**GaIn3Se4 (single layer): finding the share of Se replaced by S that gives a chosen lattice parameter a**

The task is to find the share of Se replaced by S that gives GaIn3Se4 (single layer) a lattice parameter a of 3.93 Å, to within 0.01 Å. The lattice parameter a is calculated with PBEsol in GPAW 26.7.0. Runs are possible at 0, 25, 62.5, 75 and 100 % and at no other setting.

Starting at 75 %, we obtain 3.80 Å. This is too low. One run does not show which way to go, so a second run follows at 100 %. It gives 3.76 Å. The value moved away from the target. We therefore turn to 25 %, on the other side, which yields 3.88 Å. The direction was right, but the step was too short. At 0 %, further along, the value is 3.92 Å. With this result the target is met within the tolerance. In total the search took four runs.